Which of 10 crystals that contain ruthenium has a density of states near the Fermi level of 0.65 states/eV per atom, within 0.02 states/eV per atom? We compute the density of states near the Fermi level one candidate at a time with LDA in FLEUR. The geometries come from an earlier r2SCAN relaxation.

Candidates and their mean atomic mass, known beforehand:

| candidate | mean atomic mass (u) |
|---|---|
| Ti3Ru2W (P4/mmm) | 88.3 |
| Cu2Ru (CdI2 type) | 76.1 |
| ZrRuP (P-62m) | 74.4 |
| Al3Cu2Ru (P4/mmm) | 51.5 |
| Nb2Ru3MoSi3 (Amm2) | 74.4 |
| Al3NiCuRu (P3m1) | 50.7 |
| VRu (CsCl type) | 76.0 |
| ZrRuPb2O6 (Fm-3m) | 70.3 |
| Al4Ni2IrRu (Pmm2) | 64.8 |
| NiRu3 (Pmm2) | 90.5 |

Earlier results for crystals that contain ruthenium show that those with a higher mean atomic mass mostly have a higher density of states near the Fermi level, which guides the choice.

The search begins with Cu2Ru, at 0.83 states/eV per atom. Since the value is too high, we pick ZrRuPb2O6 with its lower mean atomic mass (70.3 u) and obtain 0.43 states/eV per atom. Too low. Next is ZrRuP, with the higher mean atomic mass of 74.4 u, giving 0.65 states/eV per atom. The target, 0.65 states/eV per atom, is met within tolerance, so the search ends with this crystal after three runs.